The aim is to find, among 11 crystals of space group P3m1, a crystal whose volume per atom is 9.089 Å³ within 0.700 Å³. We calculate one candidate after another, using PBEsol in VASP 6.6.1.

The mean atomic mass needs no new calculation. The values for all candidates are these:

| candidate | mean atomic mass (u) |
|---|---|
| In6AsP5 | 76.6 |
| GaIn2SbN2 | 74.9 |
| Cd3SnO4 | 65.0 |
| Zn2CdHg3Te6 | 134.2 |
| Be2HgS3 | 52.5 |
| ZrNbN | 66.0 |
| AlGa4InAs6 | 72.5 |
| AlGaSbP3 | 51.9 |
| Ti2VCN2 | 31.1 |
| TiCrN2 | 32.0 |
| SrAl2CdSb | 75.2 |

Previous results for crystals of space group P3m1 point to a simple trend, in which those with a higher mean atomic mass mostly also have a larger volume per atom. The choice of candidates follows this trend.

For the first candidate, AlGaSbP3, the calculation gives 23.183 Å³. That is too high, so next comes a crystal with a lower mean atomic mass: Ti2VCN2, whose mean atomic mass is 31.1 u. It gives 9.161 Å³. This crystal meets the target of 9.089 Å³ within the tolerance, which ends the search after two runs.